A longitudinal speed of sound of 6.79 km/s, within 0.20 km/s, is the target for a search among 13 crystals of four elements. The calculations use MACE-MPA-0 in MACE 0.3.16, one candidate after another. From earlier calculations, the candidates have the following values of mean nearest-neighbour distance:

<table>
<tr><th>candidate</th><th>mean nearest-neighbour distance (Å)</th></tr>
<tr><td>TiMoCN (P3m1)</td><td>2.16</td></tr>
<tr><td>ZrTi2VSi8 (Pmm2)</td><td>2.50</td></tr>
<tr><td>RbGaSiO4 (P6_3)</td><td>1.88</td></tr>
<tr><td>NaLuBiI (P4/mmm)</td><td>3.11</td></tr>
<tr><td>YZnAlPd (F-43m)</td><td>2.88</td></tr>
<tr><td>Pd2PtIrGe4 (Pm)</td><td>2.50</td></tr>
<tr><td>Nb3Ir4WSi4 (Pm)</td><td>2.48</td></tr>
<tr><td>ZnHg2Se2S (Cm)</td><td>2.49</td></tr>
<tr><td>Zr2Sn2SeS7 (Cm)</td><td>2.59</td></tr>
<tr><td>Ba3Ru2SnO9 (P-3m1)</td><td>2.22</td></tr>
<tr><td>Mg2ZrHfO6 (R3)</td><td>2.06</td></tr>
<tr><td>TaNbV2Ni12 (Fmm2)</td><td>2.50</td></tr>
<tr><td>Zr2HfSiO8 (C222)</td><td>1.94</td></tr>
</table>

Among crystals of four elements, a larger mean nearest-neighbour distance has mostly gone with a lower longitudinal speed of sound in earlier results, and the search uses this as a guide.

Starting with Nb3Ir4WSi4, the result is 5.79 km/s. The result is too low. A crystal with a smaller mean nearest-neighbour distance follows, Ba3Ru2SnO9 at 2.22 Å, and gives 5.66 km/s. The result for Ba3Ru2SnO9 moved away from the target, against the rule of thumb, so the mean nearest-neighbour distance is not all that counts. Since the value lies below the target, Zr2HfSiO8 is chosen next for its smaller mean nearest-neighbour distance of 1.94 Å. It yields 6.68 km/s. This crystal meets the target of 6.79 km/s within the tolerance and is the one that was looked for.